The search covers 14 crystals that contain aluminium. Target: a Young's modulus of 466.35 GPa, within 10.00 GPa. Each candidate is calculated in turn, with PBEsol in Quantum ESPRESSO.

Known values of the formation energy, from earlier calculations, are as follows:

| candidate | formation energy (eV/atom) |
|---|---|
| ZnAlAsSe (R3m) | −0.5489 |
| TiAlN2 (P4/mmm) | −1.5084 |
| Al3NiRu2 (P-3m1) | −0.6940 |
| ScAl2GaN4 (R-3m) | −1.2035 |
| AlInSbP (P-4m2) | −0.1726 |
| YAl3N4 (Cmmm) | −1.2691 |
| Al7As6P (R3m) | −0.4527 |
| Al6Sb5P (Pmm2) | −0.1729 |
| SrZrAl2O6 (P4/mmm) | −3.0437 |
| Al4SbAs2P (R3m) | −0.3507 |
| TiAlAu (half-Heusler) | −0.4552 |
| AlInAs2 (Pmn2_1) | −0.3065 |
| YAl2InN4 (P-42m) | −1.0171 |
| LaAl3C3 (P6_3/mmc) | −0.1663 |

Earlier results for crystals that contain aluminium show a trend. Those with a higher formation energy mostly have a lower Young's modulus. This guides the choice. Al6Sb5P is calculated first. It gives 79.40 GPa. The result falls short of the target. So the search moves to a lower formation energy, picking TiAlN2 (−1.5084 eV/atom). The result is 470.92 GPa. This is the crystal that was looked for. The search took two runs.